Crystals of four elements: crystal with a given band gap

Of 8 crystals of four elements, one with a band gap of 3.4 eV, within 0.1 eV, is sought. Each candidate is calculated in turn with G0W0@HSE06 in VASP. Before these calculations, the structures had been relaxed with r2SCAN.

Already available for all candidates is the mean atomic mass:

```
candidate   structure  mean atomic mass (u)
Cs2BiSbO4          C2                  82.6
AlGa3Te2S4         Cm                  62.0
Na2BiSbO4          C2                  55.1
Ga2InAg3S6       C2/m                  64.2
Ca2ScTaO6       Fm-3m                  40.2
AlInSbAs         P3m1                  84.6
AlGaIn2Te4      I-42m                 104.6
ZnGa2GeN4       I-42m                  41.7
```

The choice is guided by earlier results for crystals of four elements, in which those with a higher mean atomic mass mostly have a smaller band gap.

1. Starting with Ga2InAg3S6, the band gap comes out as 2.2 eV.
2. Too low. Next candidate, lower in mean atomic mass: ZnGa2GeN4 (41.7 u), with 3.4 eV.

The target is 3.4 eV, and this crystal meets it. Total: two runs.